### A worked example: the net spin moment per atom of Nb3Co3SiGe2 (P-62m) as a function of the biaxial strain in the (10-10) plane

Suppose we need the net spin moment per atom of Nb3Co3SiGe2 (P-62m) to be −0.002 μB, to within 0.009 μB. At which biaxial strain in the (10-10) plane does that happen? Calculations with PBE in CP2K 2026.2 can tell us. These calculations start from structures that had already been relaxed with PBEsol. Before you choose, check which settings are available. The calculations exist only for -3, -2, -1 and 0 %.

To begin, a run at 0 % yields 0.183 μB. With the first run at the end of the range and its value too high, the settings on one side are all that is left. The run with −1 % gives 0.177 μB. The last step went the right way but not far enough, so we go further, to −2 %. This gives 0.167 μB. Right direction, not far enough. So the next setting is −3 %, and the result is 0.000 μB. That is within the tolerance of the target, so the search is finished.